The question is at which thickness of a film with (11-20) faces the minimum direct gap of HgZnTe2 (R3m) reaches 0.87 eV, within 0.05 eV. I answered it with WC calculations in GPAW 26.7.0. All geometries come from an earlier relaxation with r2SCAN. We can run the calculations at 4.4, 6.7, 8.9 and 11.1 Å and at no other setting.

The first run, at 8.9 Å, gives 1.13 eV.

The value is above the target. With a single point the direction is unknown, so I tried 4.4 Å next, which gives 1.88 eV.

The direction was wrong. A run on the other side, at 11.1 Å, gives 0.90 eV.

With this result inside the tolerance, the search is complete after three runs.